**Selecting from crystals of space group P3m1 by bulk modulus**

Among 13 crystals of space group P3m1, we look for one with a bulk modulus of 125 GPa within 4 GPa. EAM calculations in LAMMPS handle one candidate after the other.

The following table lists the mean nearest-neighbour distance for each candidate, taken from earlier calculations.

<table>
<tr><th>candidate</th><th>mean nearest-neighbour distance (Å)</th></tr>
<tr><td>TaFe8W3</td><td>2.5013</td></tr>
<tr><td>AlCuAg</td><td>2.7158</td></tr>
<tr><td>TiCuAg2</td><td>2.7657</td></tr>
<tr><td>TiCu</td><td>2.6814</td></tr>
<tr><td>Co3NiCu8Ag4</td><td>2.5691</td></tr>
<tr><td>CoNiPt2</td><td>2.5173</td></tr>
<tr><td>CoNi4Cu2Pt</td><td>2.5031</td></tr>
<tr><td>Fe2Co5Pt3</td><td>2.5248</td></tr>
<tr><td>Fe2Co5Ni3</td><td>2.5026</td></tr>
<tr><td>FeCo4Ni</td><td>2.5049</td></tr>
<tr><td>Fe3Co10Pd</td><td>2.5040</td></tr>
<tr><td>Fe2Co5Pd3</td><td>2.5338</td></tr>
<tr><td>Co2Ni3Pd</td><td>2.5026</td></tr>
</table>

In earlier results, crystals of space group P3m1 whose mean nearest-neighbour distance is larger mostly show a bulk modulus that is lower. The choice of candidates relies on this. AlCuAg comes first and gives a bulk modulus of 120 GPa. The result falls short of the target. We pick TiCu, with a smaller mean nearest-neighbour distance of 2.6814 Å, and obtain 101 GPa. With TiCu, the value moves away from the target, which shows that the mean nearest-neighbour distance is not the only factor at work. To raise the value, the next candidate is Fe2Co5Pd3, with a smaller mean nearest-neighbour distance of 2.5338 Å. It gives 170 GPa. The result exceeds the target. We pick Co3NiCu8Ag4, with a larger mean nearest-neighbour distance of 2.5691 Å, and obtain 127 GPa. With this result inside the tolerance, the search is complete.